**Searching films with (11-20) faces for a given surface energy**

We seek, among 13 films with (11-20) faces, one with a surface energy of 0.468 J/m² (tolerance 0.090 J/m²). Candidates are calculated one by one with PET-OMAD-S in UPET.

The following table lists the mean nearest-neighbour distance for each candidate, taken from earlier calculations.

\begin{tabular}{lrrr}
\hline
candidate & crystal structure & film & mean nearest-neighbour distance (Å) \\
\hline
Si3GeSnC3(11-20) & P3m1 & 3.4 Å & 1.8837 \\
GaInSbP(11-20) & P3m1 & 8.4 Å & 2.4895 \\
Al2SbAs(11-20) & R3m & 8.4 Å & 2.4990 \\
TaPbSe2(11-20) & P-6m2 & 5.2 Å & 2.6307 \\
NbP(11-20) & WC type & 9.9 Å & 2.4875 \\
TaNbN(11-20) & P3m1 & 4.6 Å & 2.0533 \\
ZrMoP2(11-20) & P-6m2 & 8.2 Å & 2.4385 \\
SnPbSeS(11-20) & R3m & 6.4 Å & 2.6476 \\
AgInTe2(11-20) & R3m & 4.6 Å & 2.7149 \\
ScAlN2(11-20) & P3m1 & 8.3 Å & 1.9014 \\
GaInP2(11-20) & P3m1 & 6.1 Å & 2.3792 \\
GaInSb2(11-20) & R3m & 4.5 Å & 2.6587 \\
GaBP2(11-20) & P3m1 & 7.0 Å & 2.0305 \\
\hline
\end{tabular}

Earlier results for films with (11-20) faces show that those with a larger mean nearest-neighbour distance mostly have a lower surface energy. This guides the choice. Starting with GaBP2(11-20), the calculated surface energy is 0.729 J/m². Too high, so TaNbN(11-20) is tried next, with its larger mean nearest-neighbour distance of 2.0533 Å. Result: 2.780 J/m². Against expectation, TaNbN(11-20) moved away from the target. The mean nearest-neighbour distance is therefore not decisive on its own. The search continues. Since the value exceeds the target, we choose a larger mean nearest-neighbour distance: AgInTe2(11-20) (2.7149 Å), which gives 0.201 J/m². A linear estimate from the last two results gives a mean nearest-neighbour distance of roughly 2.6464 Å. The closest remaining candidate is SnPbSeS(11-20), at 2.6476 Å, which gives 0.531 J/m². This is the crystal we were looking for, so the search ends here.